We search 10 crystals of space group C2/m that contain nitrogen for one with a minimum direct gap of 2.583 eV. A deviation of up to 0.040 eV is accepted. Each candidate is calculated in turn with TASK in VASP. Before these calculations, the structures were relaxed with another method. That method was r2SCAN. The table below lists the mean atomic mass of each candidate. These values are already known.

| candidate | mean atomic mass (u) |
|---|---|
| TaCd2N3 | 75 |
| Sc2Ga2InN5 | 41 |
| Ca2TaN3 | 51 |
| ScAlN2 | 25 |
| TaZn2N3 | 59 |
| Sc2Al2InN5 | 33 |
| ScInN2 | 47 |
| Y2Sc2InN5 | 45 |
| ScGaN2 | 36 |
| Mg2TaN3 | 45 |

For crystals of space group C2/m that contain nitrogen, earlier results link mean atomic mass and minimum direct gap. When the mean atomic mass is higher, the minimum direct gap is mostly smaller. This guides the search. The first crystal tried is Mg2TaN3. The result is 2.339 eV. The result is too low. The search moves to a lower mean atomic mass. The next candidate is ScGaN2, at 36 u. It yields 2.337 eV. With ScGaN2, the value moved the wrong way. The rule of thumb does not hold here. The mean atomic mass alone does not decide the result. We continue. Since the result is too low, the next candidate has a lower mean atomic mass. It is ScAlN2, whose mean atomic mass is 25 u. The calculation gives 2.606 eV. The result lies within the tolerance. So this is the crystal sought.